### The minimum direct gap we want: a search through crystals that contain antimony

Among 14 crystals that contain antimony, I look for one with a minimum direct gap of 0.77 eV, within 0.09 eV, calculating one candidate at a time with LDA in CP2K 2026.2. For the structures, I rely on relaxations done with PBE before the present calculations. The mean atomic mass is known for all candidates, as listed below.

<table>
<tr><th>candidate</th><th>mean atomic mass (u)</th></tr>
<tr><td>Cd4B3SbO10 (Cm)</td><td>42</td></tr>
<tr><td>Al5SbAs3P (R3m)</td><td>51</td></tr>
<tr><td>Al3SbAsP (P3m1)</td><td>51</td></tr>
<tr><td>BiSbTe2S (C2/m)</td><td>124</td></tr>
<tr><td>Zn4B3SbO10 (Cm)</td><td>32</td></tr>
<tr><td>GaSbO4 (P3_121)</td><td>43</td></tr>
<tr><td>Na3Sb (P6_3/mmc)</td><td>48</td></tr>
<tr><td>Al4GaSb5 (Cm)</td><td>79</td></tr>
<tr><td>K2Pb2SbP (P3m1)</td><td>108</td></tr>
<tr><td>Al3Ga2InSb6 (C2)</td><td>89</td></tr>
<tr><td>AlNi2SbO6 (R3)</td><td>36</td></tr>
<tr><td>KSbO3 (R-3)</td><td>42</td></tr>
<tr><td>LaAl2SbO6 (R32)</td><td>41</td></tr>
<tr><td>ScPb2SbO6 (Fm-3m)</td><td>68</td></tr>
</table>

The choice follows a trend from earlier results for crystals that contain antimony: a higher mean atomic mass mostly comes with a smaller minimum direct gap.

For Zn4B3SbO10, the first candidate, the minimum direct gap comes out at 2.90 eV. Too high, so I move to a higher mean atomic mass. Al3Ga2InSb6 has 89 u and comes out at 0.25 eV. A linear estimate places the target at a mean atomic mass near 78 u. Among the remaining crystals, Al4GaSb5 with 79 u is closest. It gives 0.82 eV. This lies within the tolerance, so the search ends with this crystal after three runs.